Selecting from crystals of space group R3m by elastic constant C12

Our target is an elastic constant C12 of 134.59 GPa, with a tolerance of 1.00 GPa, somewhere among 10 crystals of space group R3m. We calculate the candidates one by one with PET-OMat-S+D3(BJ) in UPET.

We start from the mean nearest-neighbour distance of the candidates, taken from earlier calculations and collected in the table below.

\begin{tabular}{lr}
\hline
candidate & mean nearest-neighbour distance (Å) \\
\hline
GaAlSb2 & 2.658 \\
GaAlP2 & 2.358 \\
In4As3P & 2.610 \\
Al4TeSe2S & 2.472 \\
Y2ScGaN4 & 2.291 \\
GaInSe3 & 2.518 \\
Hg2TeSe & 2.716 \\
Mg2PBr & 2.482 \\
GaAlAs2 & 2.455 \\
Bi3Sb5 & 2.963 \\
\hline
\end{tabular}

Among crystals of space group R3m, a larger mean nearest-neighbour distance has mostly gone with a lower elastic constant C12 in earlier results, and the search uses this to choose the next candidate. For the first candidate, Mg2PBr, the calculation gives 43.19 GPa. The result is below the target. We move to a crystal with a smaller mean nearest-neighbour distance, GaAlP2 at 2.358 Å, and obtain 52.33 GPa. Too low, so we choose a smaller mean nearest-neighbour distance. The next candidate is Y2ScGaN4 (2.291 Å), which gives 134.98 GPa. This is the crystal the search was looking for.